Search among crystals of three elements for a target Debye temperature

To identify which of 12 crystals of three elements reaches a Debye temperature of 123 K, within 20 K, the candidates are calculated in turn with PET-OMAD-S in UPET 0.3.1.

The candidates are listed below together with their mean nearest-neighbour distance, taken from earlier calculations.

```
candidate,mean nearest-neighbour distance (Å)
Sr3CaSe4 (Pm-3m),3.063
TiNiSi (half-Heusler),2.391
K2HF (P4/mmm),2.700
CdAgSb (half-Heusler),2.837
Rb4IBr3 (Pm-3m),3.488
TaNbSi2 (Amm2),2.630
Cd2HgSe3 (I-4m2),2.637
SnSiO4 (I4_1md),1.811
BaNaP (P-62m),3.095
Sn3PbTe4 (Pm-3m),3.163
Mg5Te3Se2 (C2/m),2.769
Ga2SbP (P-4m2),2.456
```

Earlier results for crystals of three elements show that a larger mean nearest-neighbour distance mostly goes with a lower Debye temperature. This is used to guide the choice. As the first candidate, K2HF is calculated, and its Debye temperature comes out as 317 K. As the value is too high, Sn3PbTe4 is calculated next, its mean nearest-neighbour distance being larger at 3.163 Å. The result is 182 K. Linear estimation from the last two results gives a mean nearest-neighbour distance of about 3.365 Å. The nearest remaining candidate, Rb4IBr3 (3.488 Å), is calculated and gives 130 K. This crystal is therefore the one sought, and the search is ended.